Problem: find the biaxial strain in the (001) plane at which the mean nearest-neighbour distance of MgSn5O6 (P4mm) reaches 2.169 Å within 0.002 Å. The mean nearest-neighbour distance is calculated with r2SCAN+D3(BJ) in VASP. Only the settings -1.5, -0.75, 0, +0.75 and +1.5 % can be computed.

Starting at 0 %, the result is 2.154 Å.

It is known that stretching a crystal usually moves its atoms apart. With the present value too low, the next run uses +0.75 % and gives 2.162 Å.

From the last two runs a linear estimate gives about +1.41 %, so the next run is at +1.5 %, the nearest setting to it. It returns 2.170 Å.

The result lies within the tolerance, so the search ends here.

The runs are summarized in the following table, in chronological order.

\begin{tabular}{lr}
\hline
strain (\%) & mean nearest-neighbour distance (Å) \\
\hline
0 & 2.154 \\
0.75 & 2.162 \\
1.5 & 2.170 \\
\hline
\end{tabular}